Target: a lattice parameter c of 74.9313 Å for Si7Ge3C4 (R3m), within 0.0500 Å. Variable: pressure. Method: rev-vdW-DF2 in VASP. The available settings are limited to 0, 0.5, 1 and 1.5 GPa.

First run, at 1 GPa: 74.2571 Å. The last result was too low. Given that pressure usually shortens the lattice parameters, 0.5 GPa is chosen next. It yields 74.7271 Å. Right direction, too short a step. The next run, at 0 GPa, gives 74.9360 Å. This is within tolerance. The search ends.